# Which biaxial strain in the (0001) plane gives BiSb3Te6 (R3m) the desired mean nearest-neighbour distance

Target: a mean nearest-neighbour distance of 3.0580 Å for BiSb3Te6 (R3m), within 0.0009 Å. Setting: biaxial strain in the (0001) plane. Method: PET-OMat-S+D3(BJ) in UPET 0.3.1. Calculations are available only at -0.75, 0, +0.75 and +1.5 %.

The search begins at 0 %, with a result of 3.0468 Å. The current result is too low. It is known that stretching a crystal usually moves its atoms apart. The search therefore moves to +0.75 %, which gives 3.0520 Å. A straight line through the last two points meets the target near +1.62 %. We take +1.5 %, the nearest setting, which gives 3.0583 Å. This value is close enough to 3.0580 Å. The search is complete after three runs.